The aim is to find the biaxial strain in the (001) plane at which the band gap of MgZnTe2 (P-4m2) comes to 1.19 eV, within 0.01 eV, using LDA calculations in FLEUR. Structures used here come from an earlier relaxation with PBEsol. The accessible settings are limited to 0, +1, +2 and +3 %, and no intermediate values can be run.

A first run at 0 % yields 1.42 eV.

With the first run at the end of the available range and its result too high, all remaining candidates lie on one side. +2 % is tried next and gives 1.28 eV.

A straight line through the last two runs reaches the target at about +3.3 %. The nearest available setting is +3 %, which gives 1.19 eV.

This meets the target of 1.19 eV within the tolerance, and no further runs are needed after three runs.